**Candidates from films with (100) faces that contain zinc with a prescribed surface energy**

Which of 13 films with (100) faces that contain zinc has a surface energy of 0.30 J/m² within 0.06 J/m²? To answer this, candidates were calculated one after another using PBEsol as implemented in VASP.

The following table lists, for each candidate, the mean nearest-neighbour distance established in earlier calculations.

```
candidate        crystal structure    film  mean nearest-neighbour distance (Å)
ZnCd2SeS2(100)               I-4m2   6.1 Å                                2.419
Zn5TeS4(100)                 I-4m2   5.9 Å                                2.310
Zn6TeSe3S2(100)                 C2  17.9 Å                                2.362
Ca2ZnN2(100)                I4/mmm   3.6 Å                                1.970
Zn2AgBO4(100)                I-42m  11.8 Å                                1.698
ZnCu2(100)                  I4/mmm   3.9 Å                                2.479
Zn3Se2S(100)                Cmc2_1   5.9 Å                                2.346
CaMnZn2(100)                P4/nmm   8.1 Å                                2.495
MgZnHgTe3(100)                Imm2   6.7 Å                                2.688
LaZnSbO(100)                P4/nmm   6.3 Å                                2.446
CeZnSbO(100)                P4/nmm   4.1 Å                                2.419
Mg3Zn2HgO6(100)                 C2  14.7 Å                                1.964
MgZnCdO3(100)               P2_1/m  16.4 Å                                2.105
```

Among films with (100) faces that contain zinc, a larger mean nearest-neighbour distance has in earlier results mostly gone with a lower surface energy. The selection of candidates was guided accordingly.

We began with Ca2ZnN2(100), obtaining a surface energy of 0.95 J/m². This is too high, so a crystal with a larger mean nearest-neighbour distance was chosen next: Zn5TeS4(100), with a mean nearest-neighbour distance of 2.310 Å. It gives 0.48 J/m². The last two results, connected by a straight line, point to a mean nearest-neighbour distance of around 2.440 Å. Of those remaining, LaZnSbO(100) lies nearest at 2.446 Å and yields 0.79 J/m². Contrary to the expected trend, LaZnSbO(100) moves the result away from the target, so the mean nearest-neighbour distance cannot be the sole guide. As the result exceeds the target, we turned to MgZnHgTe3(100), whose mean nearest-neighbour distance is larger (2.688 Å). The calculated value is 0.30 J/m². This is the crystal sought, identified after four runs.